The aim was a mean nearest-neighbour distance of 2.0768 Å for BaTiO3 (R3m), within 0.0100 Å, by adjusting the share of Ti replaced by Sn. All runs were PBE calculations in CP2K. The set-up only allows runs at 0, 25, 50, 75 and 100 %, so I can't check any intermediate values.

I started at 50 %, which gave 2.1627 Å. Since the result is above the target and one run says nothing about the direction, I ran a second calculation at 100 %, which came to 2.2865 Å. A linear estimate from the last two points puts the target at roughly 15 %, so the next run was at 25 %, the closest available setting, giving 2.1059 Å. The change was in the right direction, only too small. The next run, further on at 0 %, gave 2.0556 Å. So the search ends without a match. The target, 2.0768 Å, falls between the results for the neighbouring settings 0 % and 25 %, and neither is within the tolerance. The closest result is 2.0556 Å, for 0 %. On a straight line between the two, the target would be met at about 11 %.